Selecting among crystals of space group I-4m2 by formation energy

To find which of 8 crystals of space group I-4m2 reaches a formation energy of -2.080 eV/atom within 0.080 eV/atom, the candidates are calculated one after another with VASP 6.6.1 at the PBE level.

Previous calculations have established the mean nearest-neighbour distance for each candidate, and the table that follows gathers these results.

| candidate | mean nearest-neighbour distance (Å) |
|---|---|
| Ti3NiPt2Ge3 | 2.53 |
| FeCoB2 | 1.96 |
| TiTaO4 | 2.01 |
| SiGeO4 | 1.81 |
| AlCu2IN2 | 2.16 |
| GaIn4Sb5 | 2.83 |
| Ga5Sb4As | 2.64 |
| TiMoN | 2.08 |

Among crystals of space group I-4m2, earlier results indicate that a larger mean nearest-neighbour distance mostly goes together with a higher formation energy, which served as a guide in selecting the next candidate.

The first calculation, for FeCoB2, returns -0.377 eV/atom.

As the result exceeds the target, the search turns to a crystal with a smaller mean nearest-neighbour distance, namely SiGeO4 (1.81 Å), and obtains -2.036 eV/atom.

This value matches the target of -2.080 eV/atom within the tolerance, so this crystal is the one sought.